# Pt (fcc): finding the right pressure for a target density

Looking for the pressure that puts the density of Pt (fcc) at 22.611 g/cm³ to within 0.050 g/cm³, using MEAM calculations in LAMMPS 22 Jul 2025. The available settings are limited to 0, 4, 8 and 16 GPa, and the answer must be sought among these.

We started at 4 GPa and got 21.844 g/cm³. With the value too low and knowing that pressure raises the density, we step over to 8 GPa. That run gives 22.116 g/cm³. From a straight line through the two latest results, the target should be near 15.3 GPa. At 16 GPa, the closest option, the result is 22.617 g/cm³. That is within the tolerance, so the search stops here after three runs.